At which pressure would the density of HfN (rock salt) come to 14.62 g/cm³, within 0.03 g/cm³? This was determined by LDA calculations in GPAW 26.7.0. The workflow allowed runs at 0, 3, 6 and 12 GPa and at no other settings.

At 0 GPa, the first run gave 14.34 g/cm³. The run left the value too low. As pressure raises the density, the setting was moved to 6 GPa, and the result was 14.61 g/cm³. This was within the tolerance of the target, and the search ended after two runs.